This search aims to find the share of Te replaced by Se at which ZnCdTe2 (P-4m2) attains a lattice parameter c of 6.1093 Å, to within 0.0200 Å, using PBE calculations in VASP 6.6.1. Because the runs could be performed only at 0, 25, 50, 75 and 100 %, the search for the wanted value is restricted to these settings.

At 50 %, the initial run gives 6.2206 Å.

This is too high, and a single run does not show which way to go, so a second run is made at 75 %. It gives 6.1217 Å.

The value is therefore acceptable, and the search concludes after two runs in total.